# What thickness of a film with (110) faces brings the minimum direct gap of MgO (rock salt) to a target value

At what thickness of a film with (110) faces does MgO (rock salt) get a minimum direct gap of 2.18 eV, within 0.02 eV? Calculations with PBEsol in GPAW answer that. The available runs are at 4.5, 7.4, 10.4 and 13.4 Å, and computing at any other setting was not possible.

A first run at 10.4 Å yields 2.12 eV. Since the value is too low and a single point gives no direction, I tried 4.5 Å next, which gives 1.34 eV. That step went the wrong way, so the next run is at 13.4 Å, on the other side. It gives 2.18 eV. Close enough: the result is within tolerance, and three runs were needed in total.